**Setting biaxial strain in its plane to reach a chosen mean nearest-neighbour distance in BN (single layer)**

This brief records a search for the biaxial strain in its plane that brings the mean nearest-neighbour distance of BN (single layer) to 1.424 Å, to within 0.002 Å, using PBEsol as implemented in Quantum ESPRESSO 7.5. Calculations are available only at the following settings: -1.5, -0.75, 0, +0.75 and +1.5 %.

Starting at 0 %, the value obtained is 1.446 Å. At this stage the result is too high. It is known that stretching a crystal usually moves its atoms apart. The search therefore moves to −0.75 %, where the value is 1.435 Å. A linear estimate from the last two results places the target near −1.50 %. At −1.5 %, the closest setting available, the value is 1.425 Å. The target is thereby reached within the tolerance, which ends the search after a total of three runs.